The runs below seek the share of S replaced by Se at which CdS (zinc blende) has a lattice parameter a of 6.00 Å, within 0.01 Å. All of them were carried out with PBE in VASP. The settings available for runs are 0, 25, 50, 75 and 100 %, and each run uses exactly one of them.

A first calculation at 50 % returns 6.07 Å. This is too high, and a single run does not show which way to move, so a second run is made at 75 %, which gives 6.13 Å.

A straight line through the last two runs reaches the target at about 21 %. The nearest available setting is 25 %, and the run there gives 6.00 Å. This is within the tolerance of the target, so the search ended here after three runs.